Protocol: finding a chosen formation energy within a set of crystals that contain hafnium

Target: a formation energy of −1.2130 eV/atom, within 0.1000 eV/atom, among 12 crystals that contain hafnium. Method: PBEsol in GPAW, one candidate per run. As a guide, the mean atomic mass of each candidate, already known, is listed in the following table.

```
candidate           mean atomic mass (u)
ZrHfTi2O8 (Cmm2)                      41
HfAg3 (Cu3Au type)                   126
HfSiGe2O8 (P3)                        40
ZrHfSiGeS2 (Pmm2)                     72
Hf3Ti2CrN6 (Pm)                       64
ZrHf2SiO8 (I-4m2)                     50
HfSi (NiAs type)                     103
HfPtSi2 (Pmmm)                       107
Sc3HfN4 (Pm-3m)                       46
HfCoIrSi2 (Cmme)                      97
Hf2Nb2WN5 (Immm)                      80
HfTiCo4Ge4 (Cmmm)                     75
```

In earlier results for crystals that contain hafnium, those with a higher mean atomic mass mostly also had a higher formation energy. This trend is used to decide which candidate to try next.

HfPtSi2 is calculated first, and its formation energy is −0.6213 eV/atom.

The value is too high, so the search turns to a lower mean atomic mass: HfCoIrSi2, at 97 u, gives −0.8403 eV/atom.

Joining the last two results by a straight line gives a mean atomic mass of roughly 80 u for the target. The nearest candidate left is Hf2Nb2WN5 (80 u), and it gives −1.2303 eV/atom.

The deviation is within the tolerance. The crystal sought has therefore been found after three runs.